**Screening crystals that contain sulfur for a given band gap**

A band gap of 0.66 eV, within 0.09 eV, is sought among 12 crystals that contain sulfur. Candidates are calculated one after another with PBEsol+U in VASP 6.6.1. Earlier calculations give the mean nearest-neighbour distance of each candidate. The table below lists them.

| candidate | mean nearest-neighbour distance (Å) |
|---|---|
| Cd2TeS (P4/mmm) | 2.87 |
| HgPbS2 (P3m1) | 2.61 |
| MnS (R-3m) | 2.59 |
| Mg2ZnHgS4 (I-42m) | 2.37 |
| BeCd3Se2S2 (P3m1) | 2.42 |
| CaSO4 (F-43m) | 1.60 |
| AlCuS2 (I-42d) | 2.27 |
| ZnPbS2 (P3m1) | 2.42 |
| Sn2TeS (P4/mmm) | 3.03 |
| HgS (wurtzite) | 2.55 |
| Cd3SnSe2S2 (P3m1) | 2.60 |
| ZnCd2SeS2 (Imm2) | 2.39 |

Earlier results for crystals that contain sulfur suggest a rule. A larger mean nearest-neighbour distance mostly comes with a smaller band gap. Candidates were chosen with this in mind.

The search begins with Cd3SnSe2S2, which gives 0.85 eV.

This is too high. A crystal with a larger mean nearest-neighbour distance is next. This is HgPbS2, with a mean nearest-neighbour distance of 2.61 Å. It gives 0.62 eV.

The crystal meets the condition. The search took two runs.